At which biaxial strain in the (001) plane does the density of V5P4Br4 (Cm) come to 4.553 g/cm³, within a tolerance of 0.010 g/cm³? To answer this, a series of MACE-MPA-0 calculations was run in MACE 0.3.16. Calculations are available only at -1, 0, +1 and +2 %, so the answer can be given only in terms of these settings.

The first run, at 0 %, gives 4.481 g/cm³. It is established that stretching a crystal usually lowers its density. As the value found up to this point is too low, the search continued at -1 %, where the calculation gave 4.555 g/cm³. Since this agrees with the target of 4.553 g/cm³ within the tolerance, no further runs are needed.